Among 14 crystals of space group P4/mmm, which one has a shear modulus of 33 GPa? The tolerance is 3 GPa. Candidates are calculated one after another with SevenNet-0 in SevenNet.

For each candidate, the mean nearest-neighbour distance is already available from earlier calculations. These values are collected in the following table.

```
candidate  mean nearest-neighbour distance (Å)
MnFeCo6                                  2.473
SrHf2SnO6                                2.241
Ta4CoNi                                  2.557
La6ZnInC2                                2.817
MgZnCd2O4                                2.292
NbAlPb2O6                                2.108
LiErAg2                                  3.019
HfWO4                                    2.195
BaSrNb2O6                                2.229
LaLuSn6                                  3.309
MgCoNi2C                                 2.050
ZnCo2Si                                  2.409
K2TaNbS6                                 2.616
TiTaPb2O6                                2.153
```

For crystals of space group P4/mmm, earlier results link the mean nearest-neighbour distance and the shear modulus. Where the mean nearest-neighbour distance is larger, the shear modulus is mostly lower. This guides the selection.

The first candidate is BaSrNb2O6. Its shear modulus comes out as 70 GPa. Too high, so we move to a larger mean nearest-neighbour distance. The candidate is La6ZnInC2, at 2.817 Å. The calculation yields 16 GPa. A straight line through the last two results puts the target at a mean nearest-neighbour distance of about 2.632 Å. Of the crystals left, K2TaNbS6 comes nearest with 2.616 Å, and it gives 34 GPa. This matches the target of 33 GPa within the tolerance. It is the crystal that was sought.